## Screening crystals of space group P2/m for a target maximum atomic spin moment

To find which of 14 crystals of space group P2/m has a maximum atomic spin moment of 2.768 μB within 0.070 μB, I calculated the maximum atomic spin moment for one candidate at a time with LDA in VASP.

For each candidate, the mean nearest-neighbour distance is known from earlier work. The table lists them.

```
candidate	mean nearest-neighbour distance (Å)
Fe3NiAu4	2.57
Fe3CoNi8	2.42
Fe3Au5	2.64
HfTaV2S8	2.34
FeCo2Ni3	2.40
HfTi2CrN4	2.09
HfNbV2O8	1.94
Fe3CoPt8	2.62
Fe3CoPd8	2.60
Fe3Ni5	2.43
Fe5Ni2Pt3	2.48
TiFe5Co6	2.39
Co5Ni2Pt3	2.44
Fe3Ni2Au3	2.52
```

Among crystals of space group P2/m, a larger mean nearest-neighbour distance has mostly gone together with a larger maximum atomic spin moment in earlier results, and we can use that to pick candidates.

For Fe3CoNi8, the first one tried, the maximum atomic spin moment is 2.668 μB.

We are below the target, so I chose Co5Ni2Pt3, which has a larger mean nearest-neighbour distance (2.44 Å). The calculation gives 1.652 μB.

Contrary to the rule of thumb, Co5Ni2Pt3 ends up further from the target, so other things besides the mean nearest-neighbour distance matter. To bring the value up, the next candidate needs a larger mean nearest-neighbour distance. That is Fe3Au5, with 2.64 Å, which gives 2.734 μB.

So this crystal is the one, found after three runs.